This search looks for the thickness of a film with (110) faces that brings the work function of V2CN (P4/mmm) to 3.71 eV within 0.02 eV. All runs use PBE in Quantum ESPRESSO 7.5. The available settings are 4.1, 6.2, 8.3 and 10.3 Å, and runs at settings in between are not possible.

At 6.2 Å, the first result is 3.97 eV. Since the value is too high and a single run gives no direction, 4.1 Å is tried next, with a result of 3.72 eV. With this result inside the tolerance, no further runs are needed.